One at a time, 11 sheets that contain zirconium are calculated with PBE+D3(BJ) in the unnamed code until one reaches an ionisation energy of 5.637 eV, within 0.060 eV. Earlier calculations provide these mean nearest-neighbour distances for the candidates:

\begin{tabular}{lrr}
\hline
candidate & form & mean nearest-neighbour distance (Å) \\
\hline
Zr3Hf2S10 & single layer & 2.552 \\
ZrHf2Se4S2 & 2 layers & 2.599 \\
Zr3SnS8 & single layer & 2.570 \\
Zr2TiSnN4Cl4 & single layer & 2.202 \\
Zr3HfSe8 & 2 layers & 2.679 \\
ZrHfSn2S8 & 2 layers & 2.542 \\
ZrHfS4 & 2 layers & 2.545 \\
ZrGeTe4 & 2 layers & 2.743 \\
ZrPtSe4 & single layer & 2.581 \\
ZrHf2S6 & 2 layers & 2.544 \\
ZrTiSnSe6 & single layer & 2.606 \\
\hline
\end{tabular}

Within sheets that contain zirconium, earlier results indicate that the ionisation energy is mostly lower where the mean nearest-neighbour distance is larger. This guides which candidate comes next.

Candidate one is Zr3HfSe8, at 5.493 eV. A smaller mean nearest-neighbour distance should raise the result, so ZrTiSnSe6 (2.606 Å) follows and gives 5.565 eV. By a linear estimate from the last two results, the target lies near a mean nearest-neighbour distance of 2.533 Å. The closest candidate left is ZrHfSn2S8 (2.542 Å), which yields 6.575 eV. Linear estimate: a mean nearest-neighbour distance of about 2.601 Å. Nearest remaining candidate: ZrHf2Se4S2, at 2.599 Å, giving 5.616 eV. That matches the target of 5.637 eV, so this is the crystal sought. The search ends after four runs.